This page records a search for the biaxial strain in the (001) plane that brings the density of Al3SbAs2 (Imm2) to 4.00 g/cm³ (tolerance 0.01 g/cm³), using PBEsol as implemented in VASP 6.6.1. The available settings are limited to -2, -1, 0, +1 and +2 %.

Starting at +2 %, the calculation returns 3.85 g/cm³. So far the value is too low. It is known that stretching a crystal usually lowers its density. The search therefore continues with +1 %, and the result is 3.88 g/cm³. From a linear estimate based on the last two runs, about −3.0 % is expected to give the target. The calculation is therefore run at −2 % and returns 4.00 g/cm³. This value meets the target within the tolerance, and the search is therefore complete.